The search covers 10 films with (001) faces and looks for a band gap of 2.716 eV ± 0.100 eV. Each candidate gets its own PBEsol calculation in CP2K 2026.2.

The table lists the mean nearest-neighbour distance of every candidate, taken from earlier calculations.

```
candidate       crystal structure                     film  mean nearest-neighbour distance (Å)
CoWP(001)                    Pnma                   10.0 Å                               2.2431
Sn3S2O4(001)                    –    8 Å, S at the surface                               2.1541
ZrTiO4(001)                  P2_1                   10.2 Å                               1.9320
Ni3Sn2Sb2(001)               C2/m                   15.4 Å                               2.5821
Au3Sn8Sb4(001)                  –  10 Å, Sb at the surface                               2.8025
YS(001)                         –   11 Å, Y at the surface                               2.6899
TaV2B3(001)                     –   9 Å, Ta at the surface                               1.9979
Sn3Se2O4(001)                   –   8 Å, Se at the surface                               2.1858
ZrGeO4(001)                I4_1/a                    5.3 Å                               1.8498
SnO2(001)                    Pa-3                    7.8 Å                               2.0537
```

Among films with (001) faces, earlier results show that a larger mean nearest-neighbour distance mostly goes with a smaller band gap. This guides the choice.

The candidate Au3Sn8Sb4(001) goes first and gives 0.000 eV. The value is too low. Next comes SnO2(001), with a smaller mean nearest-neighbour distance of 2.0537 Å, and it gives 0.500 eV. Since the value is too low, we choose ZrGeO4(001), whose mean nearest-neighbour distance is smaller at 1.8498 Å. Its result is 3.481 eV. A straight line through the last two results puts the target at a mean nearest-neighbour distance of about 1.9021 Å. Of the remaining candidates, ZrTiO4(001) comes closest (1.9320 Å) and gives 2.651 eV. This crystal meets the target of 2.716 eV. The search ends after four runs.